Runs with MACE-MPA-0 in MACE determine at which biaxial strain in the (010) plane the mean nearest-neighbour distance of Al3In2P4N (Cm) comes to 2.257 Å, within 0.002 Å. Only the settings -2, -1, 0, +1 and +2 % are accessible to the calculations.

The run at 0 % comes first and gives 2.271 Å. The value so far is too high. Since stretching a crystal usually moves its atoms apart, the next setting is -1 %, which gives 2.263 Å. The last two runs, joined by a straight line, point to about -1.7 %. The nearest setting, -2 %, gives 2.254 Å. With the target of 2.257 Å falling between the results for the neighbouring settings -2 % and -1 %, and neither within tolerance, the search ends without a match. The best available setting is -2 %, giving 2.254 Å. The target would be reached at about -1.7 % on a straight line between the two.